The task: find the pressure at which the lattice parameter a of Ti3GeC2 (P6_3/mmc) comes to 3.0591 Å, within 0.0020 Å. The runs use PBEsol in the unnamed plane-wave code. We may pick from 0, 1.5, 3 and 4.5 GPa. No other setting can be run.

At 4.5 GPa, the first run gives 3.0411 Å. Our value is too low. Because pressure usually shortens the lattice parameters, the search moves toward 3 GPa. That run gives 3.0484 Å.

By a straight line through the last two points, the target lies at about 0.8 GPa. The run at 1.5 GPa, the nearest setting, gives 3.0559 Å. Still short of the target. Going further, to 0 GPa, gives 3.0635 Å. No setting meets the tolerance. The target of 3.0591 Å lies between the results for 0 GPa and 1.5 GPa, which are neighbours. Neither is close enough. The closest is 1.5 GPa, with 3.0559 Å. A straight line between the two results reaches the target at about 0.9 GPa.